### Biaxial strain in the (010) plane needed for a target maximum zone-centre phonon frequency without LO shift in TiWAs2 (Imm2)

Target: a maximum zone-centre phonon frequency without LO shift of 318.5 cm⁻¹ for TiWAs2 (Imm2), within 0.7 cm⁻¹. Setting varied: biaxial strain in the (010) plane. Method: optB88-vdW in CP2K 2026.2. The data set covers -1, -0.5, +0.5 and +1 % and no other settings.

The search begins at -1 %, with a result of 321.6 cm⁻¹. At the end setting of the first run, the value was too high. So the search can only move one way. -0.5 % comes next, with a result of 318.2 cm⁻¹. This is within the tolerance. The search ends here. An interpolation between the runs gives exactly 318.5 cm⁻¹ at about -0.544 %.